Candidates: 14 crystals that contain zinc. The minimum direct gap of each is calculated in turn with PBE in FLEUR until one reaches 1.129 eV within 0.100 eV. The crystal structures were relaxed beforehand with a different method, PBEsol. For guidance, the already known mean atomic mass of the candidates is tabulated below.

| candidate | structure | mean atomic mass (u) |
|---|---|---|
| ZnS | zinc blende | 48.72 |
| MgZnCd2O4 | P3m1 | 47.31 |
| Zn3CdO4 | P-43m | 46.57 |
| MgZn3S4 | P3m1 | 43.59 |
| LiZnF3 | cubic perovskite | 25.86 |
| MgZnSe2 | P3m1 | 61.91 |
| ZnHgSeS | P3m1 | 94.25 |
| ZnHgS2 | P-4m2 | 82.52 |
| Sr2Zn3As2O2 | I4/mmm | 61.47 |
| Mg4Zn3O7 | R-3m | 28.95 |
| ZnSiO3 | R32 | 28.29 |
| ZnHgS2 | R3m | 82.52 |
| Ca2ZnP2 | I4/mmm | 41.50 |
| ZnS | P6_3mc | 48.72 |

The choice of candidate follows a trend seen in earlier results for crystals that contain zinc. There, a higher mean atomic mass mostly comes with a smaller minimum direct gap.

1. First run: Zn3CdO4, giving 0.347 eV.
2. The result is below the target, so the next candidate has a lower mean atomic mass: Ca2ZnP2, at 41.50 u. It gives 1.155 eV.

This crystal satisfies the requirement, so no further candidates are checked. Total: two runs.